## A crystal with the wanted mean nearest-neighbour distance among crystals that contain silicon

Using WC in SIESTA 5.4.2, we calculate the mean nearest-neighbour distance of 14 crystals that contain silicon one by one until one reaches 2.38 Å within 0.03 Å.

Each candidate's mean atomic mass is known beforehand:

\begin{tabular}{lrr}
\hline
candidate & structure & mean atomic mass (u) \\
\hline
Si5GeN8 & F-43m & 23.2 \\
TiSiC2 & P3m1 & 25.0 \\
CoSi2 & fluorite & 38.4 \\
SiC & WC type & 20.0 \\
NiPdSi4 & R-3m & 46.2 \\
CoNiSi4 & Pmmn & 38.3 \\
Ti2SiGeO8 & Immm & 27.0 \\
ZrVSiN & R3m & 46.1 \\
ZrTiSiN & R3m & 45.3 \\
BaSi2 & CdI2 type & 64.5 \\
Pt7Si4 & P-6m2 & 134.4 \\
SiSn & wurtzite & 73.4 \\
NbCrSi & P-62m & 57.7 \\
ZrHf2SiO8 & Pm & 50.4 \\
\hline
\end{tabular}

Earlier results show that for crystals that contain silicon the mean atomic mass and the mean nearest-neighbour distance mostly rise together: a higher mean atomic mass, a larger mean nearest-neighbour distance. The choice follows this rule. The first calculation, for TiSiC2, gives 1.93 Å. The result is below the target, so the next candidate has a higher mean atomic mass. SiSn, at 73.4 u, gives 2.61 Å. The last two results, joined by a straight line, point to a mean atomic mass near 57.0 u. Among those left, NbCrSi at 57.7 u is closest, and it gives 2.47 Å. A linear estimate from the last two results places the target near a mean atomic mass of 47.6 u. The closest remaining candidate is NiPdSi4, at 46.2 u, which gives 2.38 Å. This is the crystal that was looked for, and the search ends.